Which of 13 crystals that contain indium has a maximum zone-centre phonon frequency without LO shift of 656.2 cm⁻¹, within 20.0 cm⁻¹? We calculate the maximum zone-centre phonon frequency without LO shift for one candidate at a time with PET-MAD-S 1.6 in UPET.

Each candidate's volume per atom, taken from earlier calculations:

\begin{tabular}{lrr}
\hline
candidate & structure & volume per atom (Å³) \\
\hline
Ga2InAsN2 & Imm2 & 15.956 \\
In5Sb3P2 & R3m & 31.064 \\
AlGa3InAs5 & Imm2 & 23.920 \\
InAu2Pd & P4/mmm & 17.519 \\
La2InAu2Ge & P3m1 & 25.187 \\
GaInN2 & R3m & 13.456 \\
In3Te4 & Fd-3m & 34.364 \\
Al3InCd2Se8 & C2 & 26.696 \\
Sc3GaIn2N6 & Cm & 14.138 \\
InB4N5 & R3m & 7.458 \\
Y2InN3 & I4/mmm & 14.078 \\
InAgSe2 & I-42d & 27.993 \\
InCuAu & Imma & 17.448 \\
\hline
\end{tabular}

In crystals that contain indium, a larger volume per atom tends to come with a lower maximum zone-centre phonon frequency without LO shift. Earlier results show this, and it steers the next pick.

Starting with InAu2Pd, we obtain 154.7 cm⁻¹. The result falls short of the target, so a smaller volume per atom is needed. InB4N5 has 7.458 Å³ and gives 1167.1 cm⁻¹. The last two results, joined by a straight line, point to a volume per atom of about 12.535 Å³. Nearest among the remaining crystals is GaInN2, with 13.456 Å³. Its result is 662.7 cm⁻¹. This is the crystal we looked for.